Calculations with PET-MAD-S 1.6 in UPET were used to find the biaxial strain in the (0001) plane giving TaSi2C3 (P3m1) a density of 6.595 g/cm³, within 0.010 g/cm³. No runs were possible between or beyond the listed settings, which were -2.4, -1.6, -0.8 and 0 %.

A first run at 0 % gave 6.516 g/cm³.

The next setting, −0.8 %, was chosen on the side indicated by the fact that stretching a crystal usually lowers its density, as the value so far was too low. It gave 6.592 g/cm³. This was within the tolerance, and the search ended after two runs.